Using VASP 6.6.1 with r2SCAN, we determined which pressure brings the minimum direct gap of HgAsI2N (Amm2) to 1.461 eV, allowing a deviation of 0.020 eV. Structural relaxation had been carried out with rev-vdW-DF2 before the present calculations. Runs are available at 0, 1.5, 3 and 6 GPa and at no other settings.

Starting at 3 GPa, we obtain 1.322 eV.

Since the first value is below the target and its dependence on the setting is not yet known, a second run at 1.5 GPa was made. The result is 1.463 eV.

This meets the target within the tolerance, and the search is therefore complete.